Which of 9 crystals of four elements has a minimum direct gap of 1.1 eV, within 0.1 eV? Candidates are calculated one by one with SCAN in VASP. Earlier calculations supply formation energy for all candidates, listed below.

| candidate | formation energy (eV/atom) |
|---|---|
| CaZrAl2O6 (P4/mmm) | -3.33 |
| Ag2PtI3Br (Amm2) | -0.25 |
| YSc3InN5 (Imm2) | -1.68 |
| Ga2BSbAs2 (P3m1) | -0.09 |
| Y2Sc5InN8 (C222) | -1.83 |
| LaScAl2O6 (P-3m1) | -3.47 |
| Ba2ZrHfO6 (P4/mmm) | -3.73 |
| Sr2HfTiO6 (P4/mmm) | -3.62 |
| ZrAl2PbO6 (R32) | -2.90 |

Earlier results for crystals of four elements show that a higher formation energy mostly comes with a smaller minimum direct gap. This guides the choice of candidate. The first crystal calculated is Ag2PtI3Br, with a minimum direct gap of 0.8 eV. The result is below target, so YSc3InN5, with a lower formation energy of -1.68 eV/atom, is next. It gives 1.1 eV. YSc3InN5 meets the target with 1.1 eV, after two runs.